Mean nearest-neighbour distance of CuAg2Sn (Pmm2) as a function of shear strain between [001] and [100]

Calculations with PET-OMAD-S, performed in UPET, are used to determine the shear strain between [001] and [100] at which CuAg2Sn (Pmm2) attains a mean nearest-neighbour distance of 2.783 Å, within 0.002 Å. The setting can take only the values 0, +1.5, +3 and +4.5 %, and no others are available for calculation.

At 0 %, the first run yields 2.812 Å.

At the limit of the range the value obtained was higher than required. The search therefore moves inward to +3 %, for which the calculation gives 2.783 Å. This satisfies the tolerance. In total the search comprised two runs.